### ZnPt (P4/mmm): finding the pressure that gives a chosen lattice parameter c

The task is to find the pressure that gives ZnPt (P4/mmm) a lattice parameter c of 3.427 Å, to within 0.004 Å. The lattice parameter c is calculated with r2SCAN in GPAW 26.7.0. Only the settings 0, 2.5, 5 and 7.5 GPa can be computed.

At 0 GPa, the calculation yields 3.474 Å. The current value is too high. Since pressure usually shortens the lattice parameters, the setting should move accordingly. The next run uses 5 GPa. Its value is 3.437 Å. A straight line through the last two runs reaches the target at about 6.4 GPa. The nearest available setting is 7.5 GPa, and it gives 3.419 Å. The search therefore finds no suitable setting. The target of 3.427 Å lies between the results of the adjacent settings 5 GPa and 7.5 GPa. Both lie outside the tolerance. The closer one is 7.5 GPa, which yields 3.419 Å. Interpolating linearly between the two gives about 6.4 GPa.